The onset of strong absorption of GeCl3 (R-3) versus the pressure, and where it meets the target

Using HSE06+D3 in VASP 6.6.1, I searched for the pressure at which GeCl3 (R-3) has an onset of strong absorption of 5.07 eV, within 0.01 eV. As for the grid, it covers 0, 1, 2, 3 and 4 GPa and nothing in between, since no other settings could be run.

At 0 GPa, the first calculation comes out at 4.97 eV. With the first run at the end of the range already too low, the search could only move one way. Running 2 GPa gave 5.03 eV.

From a linear estimate through the last two runs, the target should be near 3.3 GPa. The closest available setting, 3 GPa, gives 5.05 eV. Linearly, the last two runs point to about 4.0 GPa. I used 4 GPa, the nearest setting, and got 5.07 eV. With that, the target is met within tolerance and no further runs are needed.